WS3 (P4/nmm): which pressure gives a lattice parameter a of 6.258 Å, to within 0.001 Å? Calculations with LDA in SIESTA should answer this. The available settings are 0, 0.5, 1 and 2 GPa. No runs are possible between or beyond them.

First run at 0 GPa: 6.265 Å. The result is too high, and pressure usually shortens the lattice parameters. Moved to 0.5 GPa accordingly, which gives 6.258 Å. Inside the tolerance, so search finished. Total: two runs.